Here's the question: at which share of Cd replaced by Hg does the lattice parameter a of CdS (wurtzite) reach 4.258 Å, to within 0.002 Å? We answer it with PBE calculations in SIESTA. Our options for the calculation are 0, 25, 50 and 75 %. Any answer has to be one of these.

Our first run is at 0 %, and it returns 4.208 Å. Look at where we started: an end of the range, and the value was already too low. Only one direction is left, so we go to 50 %, which gives 4.245 Å. If the change were linear, the target would be at about 68 %. Nearest to that is 75 %, and the run there gives 4.258 Å. So we are within the tolerance of the target and can stop here.